**Screening crystals of space group Pmm2 by Debye temperature**

Among 12 crystals of space group Pmm2, we search for one whose Debye temperature is 250.7 K within 10.0 K. The candidates are calculated one by one with LDA, using CP2K. Each candidate's mean atomic mass is already available and is shown in the table.

| candidate | mean atomic mass (u) |
|---|---|
| SiGe | 50 |
| ZnCdTeSe | 96 |
| CdHgTeS | 118 |
| GaInBiAs | 117 |
| Si7Ge | 34 |
| AlGaIn2Sb4 | 102 |
| Hg4TeSe3 | 146 |
| Cd4TeSe3 | 102 |
| ZnCdSeS | 72 |
| Cd4Te3Se | 114 |
| In3BAs2P2 | 71 |
| InCuSeS | 72 |

In crystals of space group Pmm2, as earlier results show, the Debye temperature mostly decreases as the mean atomic mass becomes higher. This served as our guide in the search.

1. The first candidate is SiGe, and its Debye temperature comes out as 467.9 K.
2. Since the value is too high, the next choice is AlGaIn2Sb4, with a higher mean atomic mass of 102 u. Its result is 234.8 K.
3. The next candidate is chosen with a straight line through the last two results, which meets the target at a mean atomic mass of about 98 u. This is closest to ZnCdTeSe (96 u), which gives 208.7 K.
4. Against expectation, ZnCdTeSe took us further from the target. The mean atomic mass is clearly not the only factor, so we keep searching. To bring the value up, we take ZnCdSeS, which has a lower mean atomic mass (72 u). This gives 251.8 K.

That matches the target of 250.7 K, and the search stops after four runs.